At which strain along [010] under uniaxial stress does the transverse strain of TiWO5 (Amm2) come to 0.481 %, within 0.050 %? We answer this with LDA calculations in VASP 6.6.1. The search is limited to the settings -1.6, -0.8, +0.8 and +1.6 %.

The search begins at +0.8 %. This gives −0.218 %. The value so far is too low. We know that a crystal that is stretched in one direction usually shrinks across it. The next setting is therefore −1.6 %. It gives 0.506 %. The target of 0.481 % is met within the tolerance. The search stops here. For exactly 0.481 %, interpolation gives a setting of about −1.517 %.